The aim of this part was to find the share of Ta replaced by Pt at which the lattice parameter a of TaS2 (single layer) reached 3.3257 Å, within 0.0100 Å. To answer this, calculations were run with PET-OMAD-S in UPET 0.3.1. For this question, the available settings were 0, 25, 50, 75 and 100 %, and each run used one of these values.

A first run was made at 75 %. It gave 3.4714 Å. The value was above the target. Since one run could not show the direction, a second run was made at 100 %, which gave 3.5340 Å. A straight line through the last two runs reached the target at about 17 %. The nearest available setting was 25 %, which gave 3.3549 Å. The last step had gone in the right direction but not far enough, so the next run was at 0 %, further on. This gave 3.3211 Å. This result was close enough to the target of 3.3257 Å, and the search was stopped after four runs. By interpolating between the runs, I estimated that exactly 3.3257 Å would be reached at about 3.4 %.